Among 10 crystals that contain tin, the one with a band gap of 1.2 eV, within 0.2 eV, is sought. Candidates are calculated one after another with evGW0@r2SCAN, using VASP 6.6.1. The structures used here had been relaxed previously with a separate method, r2SCAN. The candidates and their known mean atomic mass are listed below.

<table>
<tr><th>candidate</th><th>structure</th><th>mean atomic mass (u)</th></tr>
<tr><td>MgSnPbTe3</td><td>P3m1</td><td>122.17</td></tr>
<tr><td>SiSn</td><td>zinc blende</td><td>73.40</td></tr>
<tr><td>Ca3HfSnO7</td><td>I4mm</td><td>44.12</td></tr>
<tr><td>CdAg2SnS4</td><td>Ama2</td><td>71.89</td></tr>
<tr><td>Ba2TiSnO6</td><td>Fm-3m</td><td>53.72</td></tr>
<tr><td>ZnAg2SnSe3S</td><td>Cm</td><td>83.60</td></tr>
<tr><td>Hf3SnO8</td><td>Cmmm</td><td>65.18</td></tr>
<tr><td>Sr3HfSnO7</td><td>I4mm</td><td>56.00</td></tr>
<tr><td>Ba2ZrSnO6</td><td>Fm-3m</td><td>58.06</td></tr>
<tr><td>TaIrSn</td><td>half-Heusler</td><td>163.96</td></tr>
</table>

For crystals that contain tin, a higher mean atomic mass has in earlier results usually been accompanied by a smaller band gap. The next candidate was selected accordingly.

1. Ba2TiSnO6 is calculated first and gives 5.2 eV.
2. This result is too high, so a crystal with a higher mean atomic mass is taken next: MgSnPbTe3, with 122.17 u. It gives 0.4 eV.
3. This result is too low, so a crystal with a lower mean atomic mass is taken next: ZnAg2SnSe3S, with 83.60 u. It gives 0.7 eV.
4. Since the result is too low, SiSn is chosen next for its lower mean atomic mass of 73.40 u. Its calculated value is 1.1 eV.

This crystal is therefore the one sought.